The biaxial strain in the (0001) plane is varied until the minimum optical phonon frequency of WMo2 (CdI2 type) lies within 1.0 cm⁻¹ of 160.1 cm⁻¹. The minimum optical phonon frequency is obtained with PET-OMat-S in UPET 0.3.1. Only the settings 0, +1.2, +2.4 and +3.6 % are available for calculation.

Starting at 0 %, the result is 174.9 cm⁻¹. A value that is too high at the end of the range leaves only one direction open. This was the case for the first run. The next run used +1.2 %. The calculation gave 167.7 cm⁻¹.

A linear estimate gives about +2.5 %. The nearest setting that can be used is +2.4 %. It gives 160.0 cm⁻¹. The target is met within the tolerance. The search ends with this run.